The pressure required for a given band gap of C (diamond)

For C (diamond), the pressure is sought at which the band gap equals 4.230 eV, within 0.005 eV. Calculations with LDA, carried out in ABINIT 10.8.3, provide the answer. Calculations can be performed only at the following settings: 0, 5, 10, 15 and 20 GPa.

The search begins at 10 GPa, where the value obtained is 4.254 eV. The value exceeds the target. One run alone does not indicate the direction of change, so a further run follows at 5 GPa, giving 4.228 eV. It agrees with the target of 4.230 eV within the tolerance, which concludes the search.